The pressure is sought at which ZrHfSe4 (P-4m2) has a volume per atom of 22.578 Å³, with a tolerance of 0.040 Å³. Calculations with PBEsol in VASP decide the question. Calculations are available only at the following settings: 0, 1, 2 and 3 GPa.

A first calculation at 0 GPa returns 23.081 Å³. The setting 2 GPa is chosen next, since the value so far is too high and pressure lowers the volume per atom. The calculation at 2 GPa gives 22.584 Å³. The tolerance is met, and no further runs are needed. The search took two runs.